At what pressure does the mean nearest-neighbour distance of Nb2W2Mo3 (R3m) reach 2.65 Å, within 0.01 Å? We answer this with PET-OMat-S calculations in UPET 0.3.1. Runs are limited to 0, 5, 10 and 20 GPa, and no intermediate settings are available.

The initial calculation at 0 GPa yields 2.72 Å. So far the value is too high. It is known that pressure usually brings the atoms closer together. The search therefore moves to 10 GPa, which gives 2.68 Å. A straight line through the last two runs reaches the target at about 17.5 GPa. The nearest available setting is 20 GPa, which gives 2.66 Å. This meets the target: at 20 GPa the value is 2.66 Å, after three runs in total.

The table below gives the complete set of runs described here, in chronological order.

\begin{tabular}{lr}
\hline
pressure (GPa) & mean nearest-neighbour distance (Å) \\
\hline
0 & 2.72 \\
10 & 2.68 \\
20 & 2.66 \\
\hline
\end{tabular}